This page tracks a search among 13 crystals of space group P3m1. The goal is a mean nearest-neighbour distance of 2.75 Å, give or take 0.03 Å. Candidates are calculated one by one with PBE in CP2K 2026.2.

Known values of mean atomic mass for the candidates:

| candidate | mean atomic mass (u) |
|---|---|
| Cd2AsCl | 83.8 |
| Si7Sn3C2 | 48.1 |
| V7GeSnC7 | 39.5 |
| Si2Ge2SnC | 55.4 |
| SiGe | 50.4 |
| HfCdSbN | 106.7 |
| ReWMoSe9 | 98.1 |
| CdHg2S3 | 101.6 |
| Al3NiRh | 48.5 |
| Si2Sn3Pb3 | 129.2 |
| TaWC2 | 97.2 |
| Lu3ScOs8 | 174.3 |
| YScGaN3 | 40.9 |

For crystals of space group P3m1, earlier results link mean atomic mass and mean nearest-neighbour distance. A higher mean atomic mass usually means a larger mean nearest-neighbour distance. The choice follows that link.

1. First up is Si2Ge2SnC, with a mean nearest-neighbour distance of 2.21 Å.
2. Since the value is too low, we look for a higher mean atomic mass. Si2Sn3Pb3 has 129.2 u. It gives 2.77 Å.

This is the crystal the search was after. It took two runs to find it.